**On the strain along [001] under uniaxial stress at which AlCo (CsCl type) attains a prescribed mean nearest-neighbour distance**

Calculations with Quantum ESPRESSO, using PBEsol, are employed to determine the strain along [001] under uniaxial stress at which the mean nearest-neighbour distance of AlCo (CsCl type) equals 2.4396 Å to within 0.0006 Å. Calculations are, however, available only at -2, -1, 0, +1 and +2 %, so the answer must be drawn from these settings alone.

We begin at 0 %, which gives 2.4445 Å. It is known that stretching a crystal usually moves its atoms apart. As the result obtained so far is too high, the search moves accordingly to -2 %, where the value is 2.4382 Å. As the target is bracketed by -2 % and 0 %, the next point is taken at -1 %, within that interval, giving 2.4414 Å. Thus no available setting reproduces the target of 2.4396 Å to within the tolerance. It lies between the values obtained for the adjacent settings -2 % and -1 %. The closer is -2 %, with 2.4382 Å, and interpolating in a straight line between the two gives about -1.6 %.